### Biaxial strain in the (001) plane and the in-plane stress of NaCrO2 (C2/m)

The aim is to find the biaxial strain in the (001) plane at which NaCrO2 (C2/m) has an in-plane stress of -7.54 GPa within 1.00 GPa, using PBEsol calculations in VASP. Runs are available only at -3, -1.5, +1.5 and +3 %.

A first calculation at +3 % yields 8.38 GPa. The last result is too high. Given that more stretching needs more tensile stress, the search continues with -1.5 %. The result there is -4.65 GPa.

A linear estimate from the last two runs puts the target near -2.5 %. The closest setting available is -3 %, and it yields -9.61 GPa. Neither -3 % nor -1.5 % gives a result within the tolerance, although the target of -7.54 GPa falls between them. These are neighbouring settings, so no other choice remains. The closest result is -9.61 GPa, for -3 %, and a straight line between the two points reaches the target at about -2.4 %.

The following table gives every run in the sequence in which it was carried out.

| strain (%) | in-plane stress (GPa) |
|---|---|
| 3 | 8.38 |
| -1.5 | -4.65 |
| -3 | -9.61 |